## Finding the biaxial strain in its plane that gives ZrSn3S8 (single layer) a chosen electron affinity

This section searches for the biaxial strain in its plane that gives ZrSn3S8 (single layer) an electron affinity of 5.606 eV, within 0.010 eV, using HSE06 in VASP. The crystal structures were relaxed beforehand with r2SCAN, a different method from the one used for these values. Calculations are available only at the following settings: -2.4, -1.2, 0, +1.2 and +2.4 %.

At +1.2 %, the first calculation gives 5.695 eV.

Since the result is too high and a single point says nothing about the direction, we add a run at 0 %, which gives 5.644 eV.

Fitting a straight line to the last two runs places the target at about -0.9 %. We take -1.2 %, the nearest available setting, which yields 5.582 eV.

The target of 5.606 eV lies between the results for -1.2 % and 0 %, which are neighbouring settings, but neither result is within the tolerance. The closer of the two is -1.2 %, with 5.582 eV. A straight line between the two results reaches the target at about -0.7 %.